Among 14 films that contain lead, we seek one whose electron affinity is 2.81 eV, to within 0.05 eV. Each candidate is calculated in turn with PBE, using the unnamed plane-wave code. We begin from the values of band gap found in earlier calculations, which are given for each candidate in the table.

```
candidate,crystal structure,film,band gap (eV)
SrPbCl4(11-20),R-3m,7.5 Å,3.49
Ca3Pb2Br10(001),–,"11 Å, Pb at the surface",3.07
SnPbTe2(010),C2/m,9.2 Å,0.65
MoPbO4(001),I4_1/a,15.4 Å,2.77
SnPbSeS(11-20),R3m,12.8 Å,0.93
GePb3C2(11-20),P3m1,4.0 Å,0.50
CdPbSeS(11-20),R3m,4.2 Å,1.93
CdPbTe2(10-10),R-3m,5.2 Å,0.65
SnPb2Te2Se(10-10),P-3m1,15.7 Å,0.50
BaAu2PbO4(010),C2/m,7.6 Å,0.20
Pb4TeSeS2(11-20),R3m,11.0 Å,0.81
Sn4PbTe2S3(11-20),R3m,8.6 Å,0.96
SnPb4Te2S3(010),I4mm,6.2 Å,0.60
Pb4SeS3(11-20),R-3m,4.3 Å,1.73
```

The choice is guided by a tendency seen in earlier results for films that contain lead: a larger band gap mostly goes with a smaller electron affinity. The first candidate is CdPbTe2(10-10). Its electron affinity comes out as 3.99 eV. As the result is too high, we proceed to Ca3Pb2Br10(001), whose band gap of 3.07 eV is larger. The calculation gives 3.07 eV. Too high a value calls for a larger band gap. The next candidate is SrPbCl4(11-20), at 3.49 eV, and it yields 2.78 eV. This crystal is therefore the one sought, and the search ends here.